# Ti4O5 (I4/m): setting the volume per atom by adjusting the pressure

The question was at which pressure the volume per atom of Ti4O5 (I4/m) reaches 9.299 Å³, to within 0.020 Å³. I've tried to answer it with PET-OMAD-S calculations in UPET. We can run at 0, 3, 6 and 12 GPa, but not at anything in between or beyond those.

Starting at 0 GPa, I obtained 9.808 Å³. Because pressure lowers the volume per atom, a value that is too high tells you which side of the range to search. I therefore went to 6 GPa and got 9.542 Å³. Drawing a straight line through the last two results gives about 11.5 GPa for the target. The closest setting I could use was 12 GPa, and there the result was 9.310 Å³. This meets the target of 9.299 Å³. The answer is therefore 12 GPa, with 9.310 Å³, found in three runs.